This record covers a search among 10 crystals that contain zirconium for an effective hole mass of 0.50 mₑ within 0.06 mₑ. The effective hole mass of each candidate was calculated individually, using PBE in VASP. Earlier calculations had given the following values of band gap for the candidates.

| candidate | structure | band gap (eV) |
|---|---|---|
| ZrSiSn2O8 | C2/m | 2.1 |
| Zr6SiGeO16 | C2 | 4.0 |
| Zr2SiN4 | I-42d | 1.4 |
| Zr4SN4O | Cm | 2.0 |
| Zr4SeS7 | R3m | 0.4 |
| Zr2Pb3O7 | I4/mmm | 2.1 |
| ZrHf3S8 | P-4m2 | 0.7 |
| PbZrO3 | I4/mcm | 2.2 |
| ZrHf2SiS8 | Cm | 1.1 |
| Zr3HfO8 | Immm | 3.6 |

Among crystals that contain zirconium, earlier data showed band gap and effective hole mass mostly rising together: a larger band gap usually meant a larger effective hole mass. Candidates were picked accordingly.

ZrSiSn2O8 was calculated first. Its effective hole mass came out at 1.75 mₑ.

With the result too high, the search moved to a smaller band gap: Zr4SeS7 (0.4 eV), which gave 0.50 mₑ.

This crystal matched the requirement, and the search ended after two runs.